To identify which of 11 crystals of space group I4/mmm reaches a density of 11.267 g/cm³, within 0.300 g/cm³, the candidates are calculated in turn with MACE-MPA-0 in MACE 0.3.16.

The mean atomic mass of each candidate is already known and is listed below.

| candidate | mean atomic mass (u) |
|---|---|
| CoPd8 | 101 |
| K2HgO2 | 62 |
| MgAu2 | 139 |
| Y2Ga5In | 80 |
| Mn5Co3 | 56 |
| Ge4SnSe5 | 80 |
| ZrAl3 | 43 |
| Cs2Rb2Br2O | 88 |
| CaFe2As2 | 60 |
| Sr2CuCl2O2 | 49 |
| BaAl4 | 49 |

It is known from earlier results for crystals of space group I4/mmm that the density is mostly higher when the mean atomic mass is higher. The search is directed accordingly.

The search starts with ZrAl3, giving 4.158 g/cm³. Too low a value is obtained, so the search moves to a higher mean atomic mass. For CoPd8, with 101 u, the result is 11.161 g/cm³. The target value of 11.267 g/cm³ is reached with this crystal, after two runs in total.